# Matching a wanted surface energy within films that contain platinum

Which of 10 films that contain platinum has a surface energy of 1.552 J/m², within 0.030 J/m²? We answer this one candidate at a time. Each calculation uses EAM in LAMMPS 22 Jul 2025.

The mean nearest-neighbour distances below are taken from earlier calculations, one per candidate.

| candidate | crystal structure | film | mean nearest-neighbour distance (Å) |
|---|---|---|---|
| Fe2Co2NiPt(110) | P4/mmm | 8.2 Å | 2.4341 |
| Cu3AgPt(11-20) | R3m | 6.8 Å | 2.5416 |
| Fe3NiPdPt(010) | Amm2 | 5.5 Å | 2.5286 |
| CoCuPt2(110) | Pmmm | 8.6 Å | 2.5609 |
| FeNi2Pt(110) | Pmmm | 4.1 Å | 2.4869 |
| PdPt3Mo2(110) | Pmm2 | 6.7 Å | 2.6904 |
| CoNiPt(010) | Imm2 | 7.3 Å | 2.5130 |
| Cu3AgPt2(010) | Amm2 | 7.4 Å | 2.5866 |
| AuPt(11-20) | WC type | 9.7 Å | 2.6766 |
| Ni2PdPt(110) | Pmmm | 8.7 Å | 2.5418 |

Earlier results for films that contain platinum show a pattern. Those with a larger mean nearest-neighbour distance mostly have a lower surface energy. This guides the choice.

The search begins with Fe2Co2NiPt(110). It gives 2.054 J/m².

The value is too high. We choose Cu3AgPt2(010), whose mean nearest-neighbour distance is larger, at 2.5866 Å. It returns 1.866 J/m².

The result lies above the target. So we move to a larger mean nearest-neighbour distance. AuPt(11-20), with 2.6766 Å, gives 1.571 J/m².

That is the crystal we wanted. The search took three runs.